Which of 14 films with (110) faces has an electron affinity of 3.109 eV (tolerance 0.100 eV)? Candidates are evaluated sequentially with PBEsol in GPAW. Earlier calculations give the band gap of each candidate:

| candidate | crystal structure | film | band gap (eV) |
|---|---|---|---|
| Ge(110) | diamond | 10.0 Å, H-capped | 0.7 |
| Cs2NaInCl6(110) | Fm-3m | 11.1 Å | 3.0 |
| CsF(110) | rock salt | 8.4 Å | 4.4 |
| Si3Ge(110) | Pmma | 4.1 Å, H-capped | 2.6 |
| LaVN2F2(110) | Imma | 10.7 Å | 1.5 |
| HfC(110) | zinc blende | 14.1 Å | 0.2 |
| KF(110) | rock salt | 7.5 Å | 4.8 |
| Cs2RbI3(110) | I4/mmm | 7.5 Å | 4.0 |
| Zn2SiO4(110) | I-42d | 12.4 Å | 2.2 |
| NaC(110) | I4_1/acd | 7.1 Å | 3.3 |
| InN(110) | zinc blende | 3.5 Å | 1.2 |
| ZnS(110) | zinc blende | 17.1 Å | 2.3 |
| InSb(110) | zinc blende | 18.4 Å | 0.4 |
| GaCuTe2(110) | I-42d | 8.5 Å | 0.8 |

The selection is guided by earlier results for films with (110) faces: in these, the electron affinity mostly falls as the band gap rises.

Starting with Ge(110), the electron affinity is 3.675 eV. The next candidate, InN(110), has a larger band gap of 1.2 eV, chosen because the last result was too high. Its result is 4.355 eV. The result for InN(110) moved away from the target, contrary to the rule of thumb, indicating that band gap is not the only factor. Since the result is too high, the next candidate has a larger band gap. Si3Ge(110), with 2.6 eV, gives 3.145 eV. This crystal meets the criterion. The search ends after three runs.